### Biaxial strain in the (010) plane and the minimum direct gap of B6PN5 (Cm)

At which biaxial strain in the (010) plane does the minimum direct gap of B6PN5 (Cm) reach 2.244 eV, within 0.020 eV? AM05 calculations in SIESTA 5.4.2 answer this. Structures used here come from an earlier relaxation with r2SCAN. The entries for this crystal cover -2, -1, 0, +1 and +2 % and no other settings.

At -1 %, the starting point, the result is 2.174 eV.

The value lies below the target, and a probe at 0 % follows to find the direction. It returns 2.092 eV.

A linear estimate through the last two points gives about -1.9 %, so the next run is at -2 %. It yields 2.232 eV.

The result meets the target of 2.244 eV within the tolerance. The search is complete.